We determine the biaxial strain in the (0001) plane at which GaInAs2 (R3m) has a density of 5.08 g/cm³. The tolerance is 0.01 g/cm³. Calculations use PBE as implemented in CP2K. Calculations are available only at -1, -0.5, 0, +0.5 and +1 %.

We start at 0 %. This gives 5.16 g/cm³. The current result is too high. It is known that stretching a crystal usually lowers its density. This points to +0.5 %, which yields 5.12 g/cm³. Fitting a straight line to the last two points gives roughly +1.00 %. The nearest setting we can use is +1 %. It returns 5.08 g/cm³. This agrees with the target within the tolerance, and the search ends.